Calculations with CHGNet 0.3.0 in the chgnet package, done for one candidate at a time, are used to find which of 13 crystals of space group R-3m has a transverse speed of sound of 3.2 km/s, within 0.1 km/s. Known values of volume per atom, from earlier calculations, are collected in the table below for all candidates.

| candidate | volume per atom (Å³) |
|---|---|
| HfGeO4 | 10.201 |
| Y2C | 23.709 |
| Li4Co3RuO8 | 8.613 |
| NiCu5O8 | 10.225 |
| Ni3Cu2SbO8 | 10.871 |
| TiCuO2 | 11.588 |
| CdNiO2 | 11.491 |
| Mn3Co2O5 | 10.719 |
| Co3CuPd4O8 | 10.941 |
| Pt | 15.719 |
| TiTaO4 | 10.018 |
| GaP | 20.996 |
| CoCu3Pd4O8 | 11.372 |

In earlier results for crystals of space group R-3m, those with a larger volume per atom were mostly the ones with a lower transverse speed of sound. This is used to pick the next candidate. The first candidate is Pt, with a transverse speed of sound of 1.1 km/s. For TiTaO4, chosen for its smaller volume per atom of 10.018 Å³ after a result that was too low, the calculation gives 3.1 km/s. The target of 3.2 km/s is met within the tolerance by this crystal, and no further candidates are needed.